### Selecting a crystal by effective electron mass from crystals that contain tantalum

To find which of 10 crystals that contain tantalum has an effective electron mass of 1.7 mₑ within 0.1 mₑ, I calculated the candidates one by one using GPAW at the GLLB-SC level. The crystal structures were relaxed beforehand with a different method, PBEsol. The band gap of each candidate is known from earlier calculations and is listed in the following table.

```
candidate          structure  band gap (eV)
MgTa2O6             P4_2/mnm          5.299
TaAsO4                  Cmmm          1.901
RbLiTa2O6                R32          4.655
TaFeSb          half-Heusler          1.687
TaAgO3      cubic perovskite          3.487
TaNbSb2O10                Pm          3.395
ScTa2AlO8                 P2          6.281
TaCuS3                  Pnma          0.946
YTaO4                   P2_1          5.498
Ta2O5                   Pmmn          4.457
```

Among crystals that contain tantalum, a larger band gap has mostly gone with a larger effective electron mass in earlier results. This guided the choice of candidates. A first calculation for TaCuS3 gave 0.9 mₑ. As the result was below the target, the next candidate needed a larger band gap. TaNbSb2O10, with 3.395 eV, gave 0.6 mₑ. With TaNbSb2O10, the value moved away from the target instead of toward it, so the band gap cannot be the only factor. To bring the value up, I chose ScTa2AlO8, whose band gap is larger at 6.281 eV. Its result was 1.7 mₑ. That places the crystal within the tolerance, and the search among the candidates ended there.